# Screening crystals that contain antimony by maximum zone-centre phonon frequency without LO shift

Which of 10 crystals that contain antimony has a maximum zone-centre phonon frequency without LO shift of 445 cm⁻¹, within 20 cm⁻¹? I calculate the maximum zone-centre phonon frequency without LO shift with r2SCAN in VASP, one candidate at a time.

For all candidates, the mean atomic mass is known in advance:

| candidate | structure | mean atomic mass (u) |
|---|---|---|
| YSb | rock salt | 105.3 |
| ErSb | rock salt | 144.5 |
| IrSbTe | P2_13 | 147.2 |
| InSb2BrO4 | P4/mmm | 62.8 |
| Al2BSb3 | I-4m2 | 71.7 |
| Ga3Sb2As | I-4m2 | 87.9 |
| CaCd2Sb2 | P-3m1 | 101.7 |
| GaInSb2 | P3m1 | 107.0 |
| B4Sb2AsP | P3m1 | 49.1 |
| TaNb3Sb4 | Pmm2 | 118.3 |

Among crystals that contain antimony, those with a higher mean atomic mass have mostly shown a lower maximum zone-centre phonon frequency without LO shift in earlier results. I relied on this when selecting candidates.

For YSb, the first candidate, I get 159 cm⁻¹.

The last result falls short, so I turn to InSb2BrO4, whose mean atomic mass of 62.8 u is lower. This gives 569 cm⁻¹.

The last two results, joined by a straight line, suggest a mean atomic mass of about 75.7 u. I take Al2BSb3 (71.7 u) as the nearest candidate left and get 508 cm⁻¹.

Drawing a straight line through the last two results, I expect the target at a mean atomic mass of about 80.9 u. Ga3Sb2As, with 87.9 u, is nearest and gives 244 cm⁻¹.

The search ends here with no match. Judging by what I have computed and by the rule I followed, the mean atomic mass should lie between 71.7 u and 87.9 u. Among the candidates I have not yet tried, none lies there. Of all the crystals I did compute, Al2BSb3 came closest, with 508 cm⁻¹.